Which of 11 crystals of space group C2/c has a band gap of 1.36 eV, to within 0.08 eV? Each candidate is calculated in turn with PBEsol in Quantum ESPRESSO 7.5. Previously calculated values of the mean nearest-neighbour distance are as follows for each candidate.

| candidate | mean nearest-neighbour distance (Å) |
|---|---|
| AlCuW2O8 | 1.8724 |
| Ni2Pd | 2.5091 |
| RbLiF2 | 2.0732 |
| Y2InN3 | 2.3817 |
| BaC2 | 1.8175 |
| PdAs2 | 2.4306 |
| CaC2 | 1.6859 |
| In2CuSn2 | 2.7053 |
| SrC2 | 1.7506 |
| BaCuAgO2 | 2.0189 |
| MgZn2 | 2.7144 |

Among crystals of space group C2/c, a larger mean nearest-neighbour distance has mostly gone with a smaller band gap in earlier results. The search uses this to pick the next candidate.

The search starts with BaCuAgO2, which gives 1.76 eV. This is too high, so a crystal with a larger mean nearest-neighbour distance is tried next: RbLiF2, whose mean nearest-neighbour distance is 2.0732 Å. It gives 6.38 eV. For RbLiF2 the result moves away from the target, which shows that the mean nearest-neighbour distance does not decide everything. As the result is too high, the search moves to a larger mean nearest-neighbour distance, choosing MgZn2 (2.7144 Å). This gives 0.00 eV. On a linear estimate, the target corresponds to a mean nearest-neighbour distance near 2.5777 Å. Among the remaining crystals Ni2Pd is closest, at 2.5091 Å, and its result is 0.00 eV. The value is below the target. The next candidate has a smaller mean nearest-neighbour distance: Y2InN3, at 2.3817 Å, which gives 1.35 eV. That matches the target of 1.36 eV, and the search stops after five runs.